## On the Debye temperature of crystals of space group C222 that contain silicon and the search for a target value

The aim is to find, among 9 crystals of space group C222 that contain silicon, a crystal whose Debye temperature equals 557 K to within 6 K. Candidates are evaluated successively by PET-OMat-S calculations with UPET. Previously calculated values of the mean nearest-neighbour distance are available for all candidates and are reported in the table that follows.

```
candidate    mean nearest-neighbour distance (Å)
Ta2NbSi6                                   2.588
Zr2CrSi6                                   2.537
Hf3VSi8                                    2.577
Nb2CrSi6                                   2.520
Hf3TaSi8                                   2.605
ZrTi3Si4Ge4                                2.613
TaNb3Si8                                   2.567
Cr2WSi6                                    2.480
Zr3TaSi8                                   2.624
```

As earlier results for crystals of space group C222 that contain silicon show, candidates whose mean nearest-neighbour distance is larger usually have a Debye temperature that is lower. The search is steered by this trend.

We begin with Nb2CrSi6, for which the Debye temperature comes out as 649 K. The value lies above the target. The next candidate, Ta2NbSi6, has a larger mean nearest-neighbour distance of 2.588 Å and gives 546 K. A linear estimate places the target at a mean nearest-neighbour distance of about 2.581 Å. Among the candidates still available, Hf3VSi8 (2.577 Å) lies nearest and returns 479 K. For Hf3VSi8, the value departed from the target against expectation, so the mean nearest-neighbour distance alone does not determine the outcome. The search proceeds nonetheless. With the result too low, Zr2CrSi6 is selected for its smaller mean nearest-neighbour distance (2.537 Å). Its calculated value is 554 K. This crystal is therefore the one sought, and the search ends after four runs.